## Selection from crystals that contain silicon by band gap

Calculations with PW91 in GPAW 26.7.0 were used to find, among 9 crystals that contain silicon, one whose band gap is 4.38 eV, within 0.20 eV. One candidate was calculated at a time. Structural relaxation had been carried out beforehand with LDA.

Known values of the mean atomic mass for all candidates are listed below.

```
candidate      structure  mean atomic mass (u)
SiGePb2O8             Pm                 53.59
Si2GeSnC2           P3m1                 45.26
SiGeO4           P-42_1m                 27.45
Ca2MgCdSi4O12         C2                 26.06
TiSiC2            P6_3mc                 24.99
Si2GeSn             Pmma                 61.88
SiTe2O6           P2_1/c                 42.14
WMoSi4            P4/mmm                 65.36
SiSe2O6           P2_1/c                 31.34
```

Among crystals that contain silicon, earlier results indicate that the band gap is mostly smaller where the mean atomic mass is higher. This served as a guide in the search. For Si2GeSn, the first candidate, the band gap came out as 0.00 eV. Too low, so the search moved to a lower mean atomic mass, choosing Ca2MgCdSi4O12 at 26.06 u. It gave 4.45 eV. With this value the target of 4.38 eV is reached within the tolerance, and this crystal was taken as the answer after two runs.